**A wanted effective hole mass within a set of crystals that contain zinc**

Which of these 17 crystals that contain zinc has an effective hole mass of 1.45 mₑ, within 0.02 mₑ? We calculate the effective hole mass with GLLB-SC in GPAW, one candidate at a time. The crystal structures were relaxed beforehand with a different method, PBE.

The following table gives the band gap for each candidate, as obtained in earlier calculations.

| candidate | structure | band gap (eV) |
|---|---|---|
| Zn2CdHgTe4 | Cm | 0.74 |
| Zn3Pb3TeSe3S2 | P31m | 1.86 |
| MgZn2CdSe4 | P-42m | 2.38 |
| Mg2Zn2SeS3 | Amm2 | 3.78 |
| MgZnCd2Te4 | I-4 | 2.03 |
| ZnCd2Se3 | I-4m2 | 1.42 |
| Mg3Zn2Be3S8 | C2/m | 2.46 |
| Zn7HgS8 | Pm | 2.59 |
| Zn5Te3Se2 | Cm | 1.53 |
| Mg3ZnSi4N8 | P1 | 5.72 |
| MgZn3Se4 | P3m1 | 2.43 |
| Zn7HgSe4S4 | Pm | 1.99 |
| MgZnCd2Te4 | Cm | 1.88 |
| Mg4Zn4Te5Se3 | Pm | 2.16 |
| Zn3CdO4 | Cm | 1.66 |
| Zn2CdHg3S6 | P3m1 | 0.95 |
| Zn6Te4SeS | C222 | 1.68 |

For crystals that contain zinc, earlier results give a useful rule: the band gap and the effective hole mass mostly rise together, so a larger band gap points to a larger effective hole mass. We let this guide the search. The search starts at Mg4Zn4Te5Se3, and the effective hole mass we obtain is 0.43 mₑ. Too low. We therefore choose Mg3ZnSi4N8, with a larger band gap of 5.72 eV, and obtain 1.46 mₑ. That is within the tolerance, so this crystal is the one we wanted.